## Dependence of the mean nearest-neighbour distance of HfSiC2 (P3m1) on the biaxial strain in the (0001) plane

This section determines the biaxial strain in the (0001) plane that brings the mean nearest-neighbour distance of HfSiC2 (P3m1) to 1.9937 Å, to within 0.0010 Å, using PET-MAD-S 1.6 as implemented in UPET 0.3.1. Calculations are available only at the settings -3, -1.5, 0, +1.5 and +3 %.

Starting at 0 %, the calculation produces 1.9835 Å.

It is established that stretching a crystal usually moves its atoms apart. Since the value so far is too low, the search moved to +3 %, where the calculation gave 1.9983 Å.

The last two results, joined by a straight line, point to about +2.1 %. Since the nearest available setting is +1.5 %, the next run is made there. It gives 1.9910 Å.

Between the neighbouring settings +1.5 % and +3 %, the result passes the target of 1.9937 Å, but neither setting gives a value within the tolerance. The closest result, 1.9910 Å, belongs to +1.5 %. A linear estimate between the two puts the target at about +2.1 %.